**YScO3 (R3c): reaching a target minimum direct gap by varying the strain along [0001] under uniaxial stress**

For YScO3 (R3c), we look for the strain along [0001] under uniaxial stress that brings the minimum direct gap to 5.021 eV, allowing a tolerance of 0.010 eV. Each run is an r2SCAN calculation in VASP. For this question, results are available only for -2.25, -1.5, -0.75 and 0 %.

We start with 0 % and obtain 5.130 eV. Too high at the first, end-of-range setting. That leaves settings on one side only. The next, -0.75 %, gives 5.057 eV.

The direction was right, but the target is not yet reached. Going on to -1.5 %, we obtain 4.983 eV. The search ends without a matching setting. The settings -1.5 % and -0.75 % are neighbours, and the target of 5.021 eV lies between their results, but neither result falls within the tolerance. The closer of the two is -0.75 %, with 5.057 eV. A straight line between the two results would reach the target at about -1.11 %.

For reference, here are all of these runs again, in the order in which they were made.

```
strain (%)  minimum direct gap (eV)
0                             5.130
-0.75                         5.057
-1.5                          4.983
```